We seek, among 8 crystals that contain germanium, a crystal whose net spin moment per atom is 0.486 μB, to within 0.030 μB. Candidates are calculated one after another with optB86b-vdW in VASP 6.6.1. The calculations start from structures relaxed with another method, PBE.

The density of states near the Fermi level of each candidate has been calculated before. The table that follows reports these results.

\begin{tabular}{lr}
\hline
candidate & DOS within 0.2 eV of the Fermi level (states/eV per atom) \\
\hline
TiCo4Ge (P-6m2) & 1.07 \\
Fe3GeSn (R3m) & 0.61 \\
VFeCoGe (F-43m) & 0.52 \\
VFeNiGe (F-43m) & 1.13 \\
Co4PtGe (P-6m2) & 1.26 \\
MnCoGe (P6\_3/mmc) & 0.79 \\
VFeIrGe (F-43m) & 0.81 \\
Co4GeSn (P-6m2) & 1.41 \\
\hline
\end{tabular}

Among crystals that contain germanium, a higher density of states near the Fermi level has in earlier results mostly gone together with a smaller net spin moment per atom. The search draws on this tendency. We begin with TiCo4Ge, which gives 0.000 μB. Too low a result points to a crystal with a lower density of states near the Fermi level. The choice is Fe3GeSn, with 0.61 states/eV per atom. It yields 1.165 μB. A linear estimate gives a density of states near the Fermi level of about 0.88 states/eV per atom for the target. Of the candidates left, VFeIrGe lies closest, at 0.81 states/eV per atom. It gives 0.475 μB. The tolerance is satisfied. The search ends with this crystal.